At which share of Ni replaced by Ti does the volume per atom of Al3NiPt (P3m1) come to 14.7 Å³, within 0.1 Å³? Calculations with PBEsol, run in VASP 6.6.1, are used to find out. The settings open to calculation are limited to 0, 33.3, 66.7 and 100 %.

The first run, at 66.7 %, gives 16.3 Å³.
This lies above the target. To establish the direction, a second run is carried out at 33.3 %, which gives 15.6 Å³.
Continuing in the same direction, the next run at 0 % gives 14.7 Å³.
This lies within the tolerance, so the search ends here.